Among 15 crystals that contain iron, we are looking for one whose density is 9.19 g/cm³, to within 0.20 g/cm³. Each candidate is calculated in turn with SevenNet-0 in SevenNet.

The mean atomic mass of the candidates is already available and is listed here.

```
candidate      structure  mean atomic mass (u)
FeCo3Ni3             R3m                    58
FeTe           NiAs type                    92
Fe2CoNi             Pmmm                    57
Be2Fe2CoNiSi2      P-4m2                    38
FeP2                Pnnm                    39
FeF2              rutile                    31
MnFe              P4/mmm                    55
Fe2SeI2O            P4mm                    77
FeSnBi2O6             R3                    69
FeRu                R-3m                    78
FeSb           NiAs type                    89
FeGe               P2_13                    64
Fe2Co3Ni              Cm                    58
V4Fe4Bi3Sb         P-43m                    98
Cs2CdFeC6N6        Fm-3m                    37
```

We can use what earlier results tell us about crystals that contain iron. In these, the ones with a higher mean atomic mass mostly also have a higher density, and this steers the search.

The search opens with FeSnBi2O6, whose calculated density is 8.18 g/cm³. Too low. The next candidate should have a higher mean atomic mass, so we pick Fe2SeI2O, with 77 u, and get 5.53 g/cm³. The result for Fe2SeI2O moved away from the target, against the rule of thumb, so mean atomic mass is not all that matters. The search goes on. We are too low, which points to a crystal with a higher mean atomic mass. With 98 u, V4Fe4Bi3Sb fits, and it gives 9.39 g/cm³. With that, this crystal meets the target of 9.19 g/cm³, and no further candidates need checking.